This search looks for the pressure at which GaAs (Pa-3) reaches a mean nearest-neighbour distance of 2.361 Å, within 0.002 Å. I ran the calculations with Tersoff in LAMMPS. My runs are restricted to a fixed set of settings, namely 0, 1.5, 3 and 6 GPa.

I started at 0 GPa and obtained 2.370 Å.

So far the result is too high. It is known that pressure usually brings the atoms closer together. On that basis I continued with 1.5 GPa, which gave 2.360 Å.

The result lies within the tolerance of the target, so no further runs are needed.